Among 15 crystals that contain phosphorus, I looked for one with a Debye temperature of 316 K to within 8 K. The calculations were done with PET-OMAD-S in UPET, one candidate at a time.

The table below gives the known mean atomic mass of each candidate.

| candidate | structure | mean atomic mass (u) |
|---|---|---|
| In3SbAsP | Imm2 | 95.35 |
| In6AsP5 | Cm | 76.56 |
| AlGa3P4 | P-4m2 | 45.01 |
| Ga3BiP2 | I-4m2 | 80.02 |
| Ga4SbAs2P | I-42m | 72.68 |
| Ga4In2Sb3AsP2 | P1 | 84.22 |
| Ga6AsPN4 | P3m1 | 48.36 |
| La2Be3P4 | P-6m2 | 47.64 |
| Cu3PS4 | I-42m | 43.73 |
| B2PN | Cm | 16.65 |
| AlSb3As3P | Pm | 81.00 |
| AlIn3As2P2 | R3m | 72.90 |
| AlGaIn4AsP5 | Cm | 65.48 |
| Al2Ga4As3P2N | C2 | 52.80 |
| Ga5SbAsP3 | R3m | 63.82 |

Among crystals that contain phosphorus, a higher mean atomic mass has mostly gone with a lower Debye temperature in earlier results. That helped decide which candidate to try. I started with Ga4In2Sb3AsP2, which gave 260 K. Since the result is below the target, I moved to a lower mean atomic mass and took Ga3BiP2 (80.02 u), which gave 267 K. Too low, so the search moved to a lower mean atomic mass. The next candidate, In6AsP5 with 76.56 u, gave 281 K. The result lies below the target. The next candidate was AlIn3As2P2, with a lower mean atomic mass of 72.90 u, and it gave 280 K. Here the rule of thumb failed: AlIn3As2P2 moved the result away from the target. Other things besides the mean atomic mass play a part, and the search went on. Since the result is below the target, I moved to a lower mean atomic mass and took Ga4SbAs2P (72.68 u), which gave 316 K. That matches the target of 316 K within the tolerance, so this is the crystal I was looking for. It took five runs to find it.